Setting the mean nearest-neighbour distance of WSe2 (P6_3/mmc) with the biaxial strain in the (0001) plane: a worked example

Our task concerns WSe2 (P6_3/mmc). We look for the biaxial strain in the (0001) plane at which its mean nearest-neighbour distance is 2.5396 Å, within 0.0004 Å. The calculations use PBE+D3(BJ) and run in GPAW 26.7.0. Only the following settings can be chosen for a run: -0.5, 0, +0.5 and +1 %.

First we try 0 %. We obtain 2.5338 Å.

The current value is too low. Here the physics helps, since stretching a crystal usually moves its atoms apart. The next setting is therefore +0.5 %. It gives 2.5368 Å.

A linear estimate from the last two runs points to about +0.97 %. We cannot use that exact value. The closest setting is +1 %, and it gives 2.5398 Å.

The result at +1 % is 2.5398 Å. That lies within the tolerance. The search ends here.